Goal: among 12 crystals of space group R3m, find one with a volume per atom of 27.126 Å³ (tolerance 0.800 Å³). Each candidate is calculated separately in MACE 0.3.16 at the MACE-MPA-0+D3(BJ) level.

Candidates with their known mean atomic mass:

| candidate | mean atomic mass (u) |
|---|---|
| ScBiTeSe2 | 107.9 |
| BaYbPBr | 105.3 |
| In5SbAs2P2 | 90.8 |
| GaInTeS | 86.1 |
| GaInSb2 | 107.0 |
| Zn2AlGaIn2O8 | 41.8 |
| GaIn3AsP3 | 72.8 |
| Bi3SbTe6 | 151.4 |
| YSc3AlN5 | 32.1 |
| Al2CS | 24.5 |
| Li2Mg2CO | 15.1 |
| Zn3AlInO6 | 39.4 |

Earlier results for crystals of space group R3m show that those with a higher mean atomic mass mostly have a larger volume per atom. This guides the choice.

Starting with Zn3AlInO6, the volume per atom comes out at 12.139 Å³. The result is below target. Next comes ScBiTeSe2, whose mean atomic mass is higher at 107.9 u, and it gives 27.103 Å³. Match found. The search ends with this crystal.